Dependence of the transverse strain of Co2Ni3Cu2 (Cm) on strain along [001] under uniaxial stress

Sought: the strain along [001] under uniaxial stress that gives Co2Ni3Cu2 (Cm) a transverse strain of 0.6 % ± 0.1 %. Method: EAM. Program: LAMMPS 22 Jul 2025. Calculations are available only at -1.6, -0.8, +0.8 and +1.6 %.

An initial calculation at +1.6 % gives -0.5 %. The result is too low. The next setting, +0.8 %, was taken on the side indicated by the fact that a crystal that is stretched in one direction usually shrinks across it. It gave -0.3 %.

The last step went in the right direction but not far enough. The next run, at -1.6 %, gives 0.6 %. The deviation from the target 0.6 % is within the tolerance, so the search stops here.

All runs described above are listed below in the order in which they were carried out.

```
strain (%)  transverse strain (%)
1.6                          -0.5
0.8                          -0.3
-1.6                          0.6
```